**Finding a crystal with a wanted longitudinal speed of sound among crystals that contain zinc**

Which of 12 crystals that contain zinc has a longitudinal speed of sound of 5.808 km/s, within 0.080 km/s? We compute the longitudinal speed of sound one candidate at a time with PET-OMAD-S in UPET 0.3.1.

Earlier calculations give the mean nearest-neighbour distance of each candidate:

| candidate | structure | mean nearest-neighbour distance (Å) |
|---|---|---|
| Zn3CuS4 | P-43m | 2.27 |
| ZnInSbTe | R3m | 2.68 |
| Mg3Zn2HgSe2S4 | Cm | 2.42 |
| ZnPd | P4/mmm | 2.63 |
| ZnSn2Pb3Te6 | C2/m | 3.04 |
| Zn2SeO | P-4m2 | 2.13 |
| Zn3SeS2 | Imm2 | 2.34 |
| Zn4SiPb3As8 | C2 | 2.45 |
| Zn4Te3S | P-43m | 2.47 |
| TaZnSb2 | R3m | 2.63 |
| SrZnCuGe2 | I-4m2 | 2.66 |
| Ca4ZnCdN4 | Cmmm | 2.11 |

Following earlier results for crystals that contain zinc, in which a larger mean nearest-neighbour distance mostly came with a lower longitudinal speed of sound, the choice is made accordingly.

We start with Zn3SeS2, which gives 4.928 km/s. Too low. Next is Ca4ZnCdN4, with the smaller mean nearest-neighbour distance of 2.11 Å, giving 5.795 km/s. The result is within tolerance, so this is the crystal sought, and the search ends after two runs.